Matching a wanted band gap within crystals that contain tin

We search 11 crystals that contain tin for a band gap of 1.80 eV, within 0.10 eV. Each candidate is calculated in turn with PBE in FLEUR MaX-R8.1. A separate relaxation with LDA gave the crystal structures used here. The known mean atomic mass of the candidates is as follows.

```
candidate           mean atomic mass (u)
SiGeSn2O8 (Immm)                    38.8
Sr2HfSnO6 (P4/mmm)                  56.8
TiSnPb2O6 (P4/mmm)                  67.7
ZrSnO4 (Cmmm)                       45.7
ZnSnTe2 (I4/mcm)                   109.8
Cu3Ag3Sn2 (Pm)                      94.0
Pd3Sn (P-6m2)                      109.5
Zr2SnPbO6 (Pmm2)                    60.4
Ba4ZrSnO8 (C2/m)                    63.4
Sn3Pb4Se7 (R-3m)                   124.1
ZrSnPb2O6 (P4/mmm)                  72.0
```

Among crystals that contain tin, earlier results link a higher mean atomic mass to a smaller band gap in most cases. This guides the search. First comes Ba4ZrSnO8. Its result is 3.56 eV. This is too high. So a crystal with a higher mean atomic mass is next: Pd3Sn, with a mean atomic mass of 109.5 u. It gives 0.00 eV. The last two results define a straight line. It meets the target at a mean atomic mass of about 86.2 u. Cu3Ag3Sn2, at 94.0 u, is nearest among those left. It yields 0.00 eV. Since the result is too low, TiSnPb2O6 comes next. Its mean atomic mass of 67.7 u is lower. The calculation gives 1.83 eV. This meets the target of 1.80 eV, so the search ends here.